Here we search for one setting. What strain along [111] under uniaxial stress brings the density of TaC (rock salt) to 14.225 g/cm³? We accept any result within 0.010 g/cm³. The runs use GPAW with PBE. Keep in mind that we cannot pick any setting we like. Runs exist for -2, -1, 0, +1 and +2 % and nothing else.

Our starting point is 0 %. There the value is 14.280 g/cm³.

We are too high at the moment. Recall that stretching a crystal usually lowers its density. This points us to +1 %, which gives 14.219 g/cm³.

That meets the tolerance. No further runs are needed.

An interpolation between runs puts exactly 14.225 g/cm³ at roughly +0.90 %.